# Search for the biaxial strain in the (0001) plane that gives Al5As3P2 (R3m) the wanted density

Calculations with PBE+D3(BJ) (CP2K 2026.2) were used to establish which biaxial strain in the (0001) plane brings the density of Al5As3P2 (R3m) to 3.223 g/cm³, with a tolerance of 0.005 g/cm³. Only the settings -1, -0.5, 0, +0.5 and +1 % were accessible in the calculations.

At 0 %, the initial value is 3.209 g/cm³.

The value obtained so far is too low. Since stretching a crystal usually lowers its density, the next run uses −0.5 %, which gives 3.233 g/cm³.

The settings −0.5 % and 0 % are neighbours among those available, and the target of 3.223 g/cm³ lies between their results. Neither result is within the tolerance, however. The closer of the two is −0.5 %, with 3.233 g/cm³, and a straight line between the two results reaches 3.223 g/cm³ at about −0.29 %.